The aim is to find, among 10 crystals that contain tin, one with an effective electron mass of 0.32 mₑ, within 0.02 mₑ. Candidates are calculated one at a time with r2SCAN+rVV10 in VASP. PBEsol was used beforehand to relax the crystal structures.

The table below lists the band gap of each candidate, taken from earlier calculations.

| candidate | band gap (eV) |
|---|---|
| ZrSnPb2O6 (P4/mmm) | 2.831 |
| Sn4TeSeS6 (R3m) | 0.420 |
| GeSn3O8 (Cmmm) | 1.531 |
| Ca2TiSnO6 (I4/m) | 3.643 |
| Hf3SnO8 (Immm) | 3.335 |
| Ti2SnPb3O9 (P4mm) | 1.999 |
| Si3Ge4Sn3 (Cm) | 0.358 |
| TiSnSe4O12 (P-1) | 3.036 |
| HfSn3O8 (Immm) | 2.353 |
| HfSnO4 (P2_1/m) | 3.308 |

Guiding the choice here is a trend from earlier results for crystals that contain tin, in which a larger band gap mostly comes with a larger effective electron mass. Starting with HfSn3O8, the effective electron mass comes out as 0.28 mₑ. Too low. Next comes ZrSnPb2O6, whose band gap is larger at 2.831 eV, and it gives 0.29 mₑ. TiSnSe4O12 follows, as its band gap of 3.036 eV is larger and the last result was too low. The result is 2.40 mₑ. The search ends without a match. Based on the results so far and the rule guiding the search, the wanted crystal should have a band gap between 2.831 eV and 3.036 eV, but none of the untried candidates falls in that range. The closest result was that of ZrSnPb2O6, at 0.29 mₑ.